## The biaxial strain in the (0001) plane at which BaVSe3 (P6_3/mmc) reaches a target density

At which biaxial strain in the (0001) plane does the density of BaVSe3 (P6_3/mmc) reach 5.59 g/cm³, within 0.01 g/cm³? This is answered by calculations with PET-OMat-S in UPET. The possible settings for a run are limited to -1, 0, +1 and +2 %, so the answer has to be found among these values.

At 0 %, the starting point, the calculation gives 5.51 g/cm³.

So far the result is too low. It is known that stretching a crystal usually lowers its density. The search therefore continues with -1 %, and the calculation returns 5.59 g/cm³.

The deviation from the target is now within the tolerance. The search therefore ends after two runs.